**Crystals of two elements: selection by volume per atom**

Objective: a volume per atom of 26.008 Å³ ± 1.000 Å³ among 14 crystals of two elements. Method: PBE in the unnamed plane-wave code, one candidate per run. The known mean atomic mass of each candidate is listed below.

| candidate | structure | mean atomic mass (u) |
|---|---|---|
| Si2Se | P-6m2 | 45.05 |
| NaTi2 | P4/nmm | 39.57 |
| TiH6 | Pm-3m | 7.70 |
| TaF | P4/mmm | 99.97 |
| PdGe3 | P4/mmm | 81.08 |
| Si2Ge | R3m | 42.93 |
| Sc2F3 | R-3m | 29.38 |
| NaZr2 | cubic Laves | 68.48 |
| Bi2S | P6/mmm | 150.01 |
| InAs | I-4m2 | 94.87 |
| RbBr | P3_221 | 82.69 |
| Al6W | P6_3/m | 49.39 |
| MgI | wurtzite | 75.60 |
| BAs | P6_422 | 42.87 |

The choice of candidates follows a trend seen earlier for crystals of two elements. Where the mean atomic mass is higher, the volume per atom is mostly larger as well.

Sc2F3 is calculated first and gives 15.207 Å³. This is too low, so a crystal with a higher mean atomic mass is next: NaZr2, with 68.48 u. It gives 26.406 Å³. This crystal meets the target, and no further candidates need to be checked.